Adjusting biaxial strain in the (001) plane to obtain a given band gap for Ga2O3 (C2/m)

At which biaxial strain in the (001) plane does the band gap of Ga2O3 (C2/m) reach 2.061 eV, within 0.020 eV? Calculations with PBE in VASP are used to answer this. Calculations are available at -2, -1, 0, +1 and +2 % and at no other settings.

We begin at 0 %, where the calculation yields 1.962 eV.

Too low as it stands, the result leaves open which direction to take, so a second calculation follows at −2 %. It yields 2.136 eV.

According to a straight line through the two most recent results, the target lies at about −1.1 %. Since the nearest setting available is −1 %, the next run is made there and gives 2.055 eV.

The target of 2.061 eV is thereby met within the tolerance, after three runs in all.